# Selecting a crystal from crystals that contain gallium by its bulk modulus

Using MACE-MPA-0 in MACE, I calculate the bulk modulus of 11 crystals that contain gallium one at a time until one reaches 121 GPa within 5 GPa.

From earlier calculations I already have the formation energy for every candidate:

```
candidate             formation energy (eV/atom)
Ga5InAs4P2 (R3)                            −0.34
GaIn2As3 (Cm)                              −0.26
AlGa2As2N (P3m1)                           −0.31
Al4Ga3As3P4 (R3m)                          −0.49
Al2GaB3P3N3 (P31m)                         −0.57
LaSc2GaO6 (R3)                             −3.20
HfTa2NbGa2Co6 (P3m1)                       −0.32
Al4GaIn3O12 (R3)                           −2.42
GaIn2P3 (C222_1)                           −0.29
AlGa2In2Sb3As2 (Cm)                        −0.20
GaIn2Sb3 (Cm)                              −0.13
```

The choice follows what earlier results show for crystals that contain gallium, namely that the bulk modulus tends to fall as the formation energy rises. First I calculate LaSc2GaO6 and get 145 GPa. Above the target. A crystal with a higher formation energy comes next, Al4GaIn3O12 with −2.42 eV/atom, giving 179 GPa. The rule of thumb fails for Al4GaIn3O12: its result is further from the target. So the formation energy does not settle it, and I keep searching. To bring the value down, Al2GaB3P3N3 is taken next, with a higher formation energy of −0.57 eV/atom. It gives 118 GPa. That matches the target of 121 GPa within the tolerance, and I stop after three runs.